### Search for a given Young's modulus among crystals of three elements

Calculations with PBE in VASP, done one candidate at a time, are used to find which of 12 crystals of three elements has a Young's modulus of 67.6 GPa within 7.0 GPa. From earlier calculations, the mean nearest-neighbour distance of every candidate is already known:

```
candidate        mean nearest-neighbour distance (Å)
Al4InP5 (R3m)                                  2.395
NiPdGe2 (Pmm2)                                 2.475
KMnS2 (C2/c)                                   2.470
ZnBeS2 (P3m1)                                  2.176
RbNbN2 (R-3m)                                  2.333
KTlBr2 (P-3m1)                                 3.367
Ca2GeO4 (Pbam)                                 2.055
Al4InSb5 (R3m)                                 2.707
TiSi3C4 (P3m1)                                 1.915
GaIn2P3 (P3m1)                                 2.479
HfSnS4 (Imma)                                  2.567
ZrGeO4 (P4/nbm)                                1.877
```

For crystals of three elements, earlier results show that the Young's modulus is mostly lower where the mean nearest-neighbour distance is larger. This rule guides which candidate comes next.

The first candidate is RbNbN2, with a Young's modulus of 200.7 GPa. With the result too high, KTlBr2 is chosen for its larger mean nearest-neighbour distance of 3.367 Å. It returns 16.9 GPa. With the result too low, Al4InSb5 is chosen for its smaller mean nearest-neighbour distance of 2.707 Å. It returns 67.8 GPa. With this result, the crystal sought has been found, and the search stops after three runs.